Here's the question. At what biaxial strain in the (001) plane does the band gap of NaF (rock salt) reach 6.272 eV, within 0.010 eV? We answer it with PBEsol+D3(BJ) calculations in GPAW 26.7.0. Runs are possible at -1.6, -0.8, 0, +0.8 and +1.6 %. That's the full list.

The first run is at −0.8 %, and it gives 6.485 eV.
The value is too high. To see which way it moves, we need a second run. At 0 % it's 6.412 eV.
The straight line through the last two results reaches the target near +1.53 %. So next is +1.6 %, the closest we have. That gives 6.267 eV.
That is inside the tolerance. We end the search after three runs.

This table collects the runs we just went through, in order.

| strain (%) | band gap (eV) |
|---|---|
| −0.8 | 6.485 |
| 0 | 6.412 |
| 1.6 | 6.267 |